A target Fermi velocity among crystals of space group P3m1 that contain carbon

The question: which of 9 crystals of space group P3m1 that contain carbon has a Fermi velocity of 9.49 ×10⁵ m/s, within 0.20 ×10⁵ m/s? We calculate the Fermi velocity with rev-vdW-DF2 in CP2K 2026.2, one candidate at a time. Earlier calculations give us the volume per atom of every candidate, listed below.

| candidate | volume per atom (Å³) |
|---|---|
| HfWCN | 10.9 |
| HfVCN | 10.3 |
| AlBTeC | 15.5 |
| AlBCS | 12.1 |
| VMoC | 11.7 |
| HfNbCN | 11.4 |
| AlBSeC | 12.6 |
| HfTaCN | 11.3 |
| GePbC2 | 15.5 |

Among crystals of space group P3m1 that contain carbon, a larger volume per atom mostly goes with a higher Fermi velocity, according to earlier results. That helps us pick the next candidate. The first candidate is AlBTeC, and its Fermi velocity comes out as 9.74 ×10⁵ m/s. The value is too high. Going to a smaller volume per atom, the next candidate is AlBSeC at 12.6 Å³, giving 9.51 ×10⁵ m/s. This crystal meets the target, and we stop after two runs.